**Selecting from crystals that contain germanium by Young's modulus**

Problem: which of the 13 crystals that contain germanium has a Young's modulus of 237.78 GPa, to within 7.00 GPa? The Young's modulus is calculated with SevenNet-0 in SevenNet, one candidate at a time. From earlier calculations, the formation energies of the candidates are as follows.

```
candidate,formation energy (eV/atom)
Hf3CoPd2Ge3 (Amm2),-0.7714
GeSnSeS3 (Ima2),-0.2960
Si3GeN4O2 (P1),-1.4130
Ni6Si5Ge (Pm),-0.4175
ZrCo6Si3Ge3 (P-6m2),-0.4400
Hf2NiPtGe2 (R3m),-0.8228
SiGe (zinc blende),-0.0097
Mg2SiGeN4 (Pc),-0.9156
GeSn (wurtzite),0.0369
Ge3SnTe3Se (Cm),-0.1946
GeSnO4 (Pmmm),-1.6044
Si3Ge3Sn2 (Pm),0.0672
Cd2SiGeP4 (I-4),-0.1694
```

Earlier results for crystals that contain germanium show that those with a higher formation energy mostly have a lower Young's modulus. This guides the choice.

First, Mg2SiGeN4: 212.03 GPa. Since the value falls short of the target, we choose a lower formation energy: Si3GeN4O2 (-1.4130 eV/atom), which gives 192.36 GPa. Contrary to the rule of thumb, Si3GeN4O2 took the result further from the target. The formation energy alone does not decide the matter, and we go on. Since the value falls short of the target, we choose a lower formation energy: GeSnO4 (-1.6044 eV/atom), which gives 240.00 GPa. We have found the crystal matching 237.78 GPa, after three runs.